The task is to find the share of In replaced by Al at which GaIn2Te2S2 (Pm) has a formation energy of -0.40 eV/atom, to within 0.01 eV/atom. The calculations use PET-OMat-S in UPET. Keep in mind that runs exist only for 0, 25, 50, 75 and 100 %, so the answer must be one of these settings.

At 0 %, the starting point, the result is -0.34 eV/atom. The search began at one boundary of the settings, where the value proved too high. Moving to the only side left, it tries 25 % and finds -0.37 eV/atom.

The last two results, joined by a straight line, reach the target at about 50 %. Taking the nearest available setting, 50 %, gives -0.40 eV/atom. That result is close enough to the target of -0.40 eV/atom, and no further runs are needed.